### GaB5P3N3 (P-6m2): finding the right pressure for a target band gap

Here's the question. At what pressure does the band gap of GaB5P3N3 (P-6m2) reach 0.549 eV, within 0.004 eV? We answer it with rev-vdW-DF2 calculations in VASP. Runs are possible at 0, 0.5, 1, 1.5 and 2 GPa. That's the full list.

The first run is at 1 GPa, and it gives 0.592 eV.

We're above the target. Which way to move? One run can't say. So we try 2 GPa, and get 0.547 eV. That is within the tolerance. We stop here.